At which biaxial strain in the (110) plane does the electronic permittivity of GaP (zinc blende) come to 9.572, within 0.010? This is determined here by calculations with r2SCAN, carried out in the unnamed code. Only the settings -1, 0, +1 and +2 % were available for the runs.

A first calculation at 0 % returns 9.364.

This is too low, and a single run does not show which direction to go, so a second run is made at +2 %. It gives 9.575. This meets the target of 9.572 within the tolerance, so the search stops after two runs.